# Choosing the pressure that gives In2CuSnO6 (P-6m2) its target volume per atom

Task: determine the pressure for which the volume per atom of In2CuSnO6 (P-6m2) equals 11.440 Å³ to within 0.060 Å³, using r2SCAN calculations in VASP 6.6.1. The available settings are 0, 5, 10 and 20 GPa. Runs cannot be performed anywhere else.

Run 1 at 0 GPa: 12.552 Å³. So far the result is too high, and pressure lowers the volume per atom. This points to 5 GPa, where we obtain 12.209 Å³. A straight line through the two latest results meets the target near 16.2 GPa, so the next run is at 20 GPa: 11.415 Å³. This is within the tolerance of the target, so the search ends here.